Finding the pressure that gives ZrC (rock salt) a chosen Poisson's ratio

At which pressure does the Poisson's ratio of ZrC (rock salt) reach 0.211, within 0.001? Calculations with PBEsol in VASP 6.6.1 answer this. Runs are possible at 0, 4, 8, 12 and 16 GPa, and not at any setting in between.

A first run is made at 0 GPa. It gives 0.209. The first run used a setting at one end of the available range, and its result was too low. Only settings on one side of it remain, so the next run uses 8 GPa, which gives 0.222. The target lies between the results at 0 GPa and 8 GPa, so the next run is at 4 GPa, between them. It gives 0.215. Between 0 GPa and 4 GPa, two neighbouring settings, the result passes the target of 0.211, yet neither run lands within the tolerance. The best available setting is 0 GPa, which gives 0.209. Joining the two results with a straight line suggests about 1.3 GPa.